Calculations with PBE in VASP were run for AlAs (zinc blende) to find the share of Al replaced by Ga giving a volume per atom of 23.55 Å³, within 0.01 Å³. Only the settings 0, 25, 50, 75 and 100 % were accessible to the calculations.

The first run, at 50 %, gave 23.65 Å³. The value was above the target. Since a single run gave no direction, we tried 100 % next, which gave 23.74 Å³. Because the last step went the wrong way, we ran the calculation at 25 % on the other side and obtained 23.60 Å³. The change was in the right direction but too small, so we went on to 0 % and obtained 23.55 Å³. With this result inside the tolerance, the search was complete after four runs.